# Screening crystals of space group P4/mmm by maximum zone-centre phonon frequency without LO shift

The search looks among 11 crystals of space group P4/mmm for one with a maximum zone-centre phonon frequency without LO shift of 378.9 cm⁻¹ ± 20.0 cm⁻¹. Candidates are calculated one by one with r2SCAN in VASP. Earlier calculations give the volume per atom of each candidate, listed below.

```
candidate,volume per atom (Å³)
TaWC2,10.75
TiAl6W,15.11
KMg4As2P,24.68
Ga2TeS,21.74
ZrNbN2,11.39
NiPd2Sn,15.01
LaNbC2,14.96
ZrHfC2,12.76
TiMoCN,10.02
Al2SbAs,21.04
InSnTe2,31.32
```

For crystals of space group P4/mmm, earlier results indicate that the maximum zone-centre phonon frequency without LO shift is mostly lower where the volume per atom is larger. The choice of candidates follows this trend. For ZrNbN2, the first candidate, the maximum zone-centre phonon frequency without LO shift comes out at 518.0 cm⁻¹. To bring the value down, TiAl6W is chosen for its larger volume per atom of 15.11 Å³. It yields 383.4 cm⁻¹. This value matches the target of 378.9 cm⁻¹ within the tolerance, so the search ends with this crystal.